# Screening crystals that contain silicon for a target formation energy

Using CP2K 2026.2 with rev-vdW-DF2, candidates from 10 crystals that contain silicon are calculated one by one until one has a formation energy of 0.348 eV/atom within 0.030 eV/atom. Earlier calculations give the mean nearest-neighbour distance of each candidate:

```
candidate,structure,mean nearest-neighbour distance (Å)
Hf2Si3Ge5,I-4m2,2.4862
Si3Ge,Imm2,2.3782
HfTiMo2Si4,Pmm2,2.5806
TaSi4Ge2C3,R3m,2.0941
ZrSiC2,Pmm2,1.8462
HfTiNb2Si8,P2,2.5745
Si3Ge7,R3m,2.4415
Hf2Ru3MoSi3,Amm2,2.5276
Ta5Pt3Si8,Pm,2.4908
PdPt5SiGe2,Amm2,2.5143
```

Among crystals that contain silicon, earlier results show that a larger mean nearest-neighbour distance mostly goes with a lower formation energy, and the choice follows this.

1. A first calculation, for HfTiMo2Si4, returns -0.312 eV/atom.
2. That is too low, so a crystal with a smaller mean nearest-neighbour distance is next: Si3Ge, whose mean nearest-neighbour distance is 2.3782 Å. It gives 0.034 eV/atom.
3. Too low. Turning to a smaller mean nearest-neighbour distance, the next candidate is TaSi4Ge2C3 (2.0941 Å), which gives 0.105 eV/atom.
4. Below target, so the search moves to a smaller mean nearest-neighbour distance: ZrSiC2 at 1.8462 Å gives 0.365 eV/atom.

That matches the target of 0.348 eV/atom, so this is the crystal the search was looking for. Total: four runs.